Calculations with PBEsol, performed in GPAW, are used to find the biaxial strain in the (100) plane that brings the density of Pd2SiGe (Pmn2_1) to 8.56 g/cm³ within 0.01 g/cm³. The settings accessible to the calculations are restricted to -2, -1, 0, +1 and +2 %.

The initial run is performed at -2 % and gives 8.64 g/cm³.

It is known that stretching a crystal usually lowers its density. With the value so far too high, 0 % was therefore calculated next, giving 8.56 g/cm³.

The target value, 8.56 g/cm³, is thus reached within the tolerance, and the search was stopped.